Finding the biaxial strain in the (001) plane that gives Ti3SiO8 (P2/m) a target band gap

We look for the biaxial strain in the (001) plane at which Ti3SiO8 (P2/m) has a band gap of 1.55 eV, within 0.01 eV, and run PBE calculations in Quantum ESPRESSO 7.5 to find it. The calculations start from structures already relaxed with PBEsol. The data set contains runs at -3.6, -2.4, -1.2 and 0 % only.

The first run, at -1.2 %, gives 1.58 eV.
The result exceeds the target. To learn which way to move, we add a run at -3.6 % and get 1.78 eV.
The value moves away from the target. We switch direction and run at 0 %, which yields 1.55 eV.
This meets the target. The answer is 0 %, which gives 1.55 eV.